# The elastic constant C11 across crystals of space group P4/mmm and how to locate a target value

Among 8 crystals of space group P4/mmm, we look for an elastic constant C11 of 265.1 GPa, within 10.0 GPa. The elastic constant C11 of each candidate is calculated in turn, with SevenNet-l3i5 in SevenNet.

The table below lists the formation energy of each candidate, taken from earlier calculations.

| candidate | formation energy (eV/atom) |
|---|---|
| NaEuTl2 | −0.268 |
| ScVZn2 | −0.167 |
| Ba2SrZr3O9 | −3.218 |
| NaEuZn2 | −0.064 |
| TiPbTeO2 | −1.280 |
| Ca2TiNbO6 | −2.874 |
| Fe2Ni5Pt | −0.100 |
| SrCaCu2Se4 | −0.942 |

For crystals of space group P4/mmm, earlier results give a useful rule: the formation energy and the elastic constant C11 mostly move in opposite directions, so a higher formation energy points to a lower elastic constant C11. We let this guide the search.

We start with NaEuTl2. Its elastic constant C11 is 32.0 GPa. We fell short, so next comes Ca2TiNbO6, whose formation energy of −2.874 eV/atom is lower. Its result is 265.8 GPa. So Ca2TiNbO6 is the crystal we were looking for, with 265.8 GPa, found in two runs.